**Matching a target formation energy within a set of crystals that contain tin**

Our question is which of 9 crystals that contain tin has a formation energy of -2.332 eV/atom, allowing a tolerance of 0.080 eV/atom. We calculate the formation energy with PBE+U in VASP 6.6.1, one candidate after another. The following table lists the candidates together with their mean atomic mass, which is already known.

| candidate | structure | mean atomic mass (u) |
|---|---|---|
| VFeSnO6 | P4_2nm | 35.72 |
| CrSnO4 | P2_1/c | 39.12 |
| GdIr4Sn12 | Im-3 | 138.27 |
| EuAg2Sn3Sb | Pnma | 120.80 |
| MnSnBO4 | Pnma | 35.49 |
| Gd3AgSnTe7 | P6_3 | 132.63 |
| RbVSn3O9 | P-6c2 | 45.47 |
| FeSnB2O6 | P-1 | 29.22 |
| MnNi2Sn3O9 | C2/c | 44.83 |

A helpful pattern comes from earlier results for crystals that contain tin: when the mean atomic mass is higher, the formation energy is mostly higher too. We use this to decide where to look.

1. The first candidate is MnSnBO4, and the calculation gives a formation energy of -2.223 eV/atom.
2. The result is too high. Following our rule, we turn to FeSnB2O6, which has a lower mean atomic mass of 29.22 u, and obtain -2.387 eV/atom.

This crystal therefore meets the target of -2.332 eV/atom within the tolerance, and the search stops after two runs.